**Determination of the biaxial strain in the (0001) plane that gives ZrSnSe2S2 (P3m1) a specified mean nearest-neighbour distance**

The task is to determine the biaxial strain in the (0001) plane at which the mean nearest-neighbour distance of ZrSnSe2S2 (P3m1) reaches 2.5968 Å, within 0.0020 Å. This is addressed by calculations with PET-MAD-S 1.6+D3(BJ) in UPET 0.3.1. Only the following settings can be evaluated: -2.4, -1.2, 0, +1.2 and +2.4 %.

An initial run is made at 0 % and gives 2.6169 Å. At this stage the result is too high. It is known that stretching a crystal usually moves its atoms apart. The search therefore moves to -1.2 %, where the value is 2.6064 Å. From a straight line through the previous two points, the target should be reached at roughly -2.3 %. The next run, at -2.4 %, gives 2.5962 Å. This meets the tolerance, and the search is complete after three runs.